Among 12 films that contain magnesium, we look for one whose ionisation energy equals 5.2 eV within 0.2 eV. VASP calculates the ionisation energy at the PBE level for one candidate at a time. The table below lists the band gap of each candidate from earlier calculations.

```
candidate       crystal structure    film  band gap (eV)
Mg2SiSnN4(100)                I-4   4.7 Å            0.7
MgPbO2(100)                P4/nmm   6.4 Å            2.1
MgTa2O6(100)             P4_2/mnm   9.5 Å            3.2
Mg5Te2S3(100)               I-4m2   6.4 Å            1.9
CaMg2Sb2(0001)              P-3m1   7.6 Å            1.5
MgZn2CdO4(110)               Amm2   7.7 Å            0.6
Mg2As2O7(110)                C2/m  10.4 Å            3.3
KMgAs(100)                 P4/nmm  11.4 Å            0.8
MgTi2O5(001)                 Cmcm   5.1 Å            2.7
MgBe3O4(11-20)               P3m1   5.7 Å            4.1
Mg6SiGeSn(100)               Imm2   4.6 Å            0.5
BaMg2P2(11-20)              P-3m1   6.6 Å            0.8
```

For films that contain magnesium, earlier results link a larger band gap to a higher ionisation energy in most cases, and the search follows this trend.

Starting with MgBe3O4(11-20), we obtain 6.2 eV. To bring the value down, we pick a crystal with a smaller band gap, Mg2As2O7(110) at 3.3 eV. It gives 7.6 eV. The result for Mg2As2O7(110) moves away from the target, against the rule of thumb, so band gap is not the only factor. The search continues. To bring the value down, we pick a crystal with a smaller band gap, KMgAs(100) at 0.8 eV. It gives 3.6 eV. Fitting a straight line to the last two points gives a band gap of roughly 1.8 eV. Of the remaining crystals, Mg5Te2S3(100) comes closest at 1.9 eV. It yields 5.2 eV. This crystal fits the target of 5.2 eV, and the search stops here.